This workflow searches 10 crystals of space group P6/mmm that contain copper for one whose lattice parameter a equals 5.231 Å to within 0.040 Å, calculating candidates one after another with r2SCAN in GPAW 26.7.0. The following table lists the known mean atomic mass of each candidate.

```
candidate,mean atomic mass (u)
CdCu5,71.7
MgCu2,50.5
LaCu3Pt2,120.0
LiCu2,44.7
LaCu2,88.7
LiCu5,54.1
SrCu5,67.6
NaCu2,50.0
CaCu5,59.6
YCu5,67.8
```

For crystals of space group P6/mmm that contain copper, a higher mean atomic mass has mostly been found together with a larger lattice parameter a in earlier results. The search uses this to decide which candidate to calculate next.

Starting the search, LiCu2 is calculated first and gives 4.201 Å.

Since the result lies below the target, a crystal with a higher mean atomic mass is taken next: LaCu2, at 88.7 u, which gives 4.314 Å.

With the last result too low, LaCu3Pt2 is chosen next for its higher mean atomic mass of 120.0 u. Its calculation gives 5.254 Å.

The result matches the target of 5.231 Å within the tolerance, so the search stops with this crystal.